### In search of the right share of Ti replaced by Sn: the lattice parameter a of BaSr2Ti3O9 (P-3m1)

Using rigid-ion Morse in LAMMPS, I looked for the share of Ti replaced by Sn at which the lattice parameter a of BaSr2Ti3O9 (P-3m1) equals 5.59 Å to within 0.01 Å. The settings available to me were limited to 0, 33.3, 66.7 and 100 %.

I started at 66.7 % and got 5.71 Å. Since the value is too high and one run cannot show the direction, I added a run at 100 %. It gives 5.78 Å. A straight line through the last two runs reaches the target at about 10 %. The nearest setting available is 0 %, and it gives 5.59 Å. That is close enough to the target of 5.59 Å, so the search ends after three runs.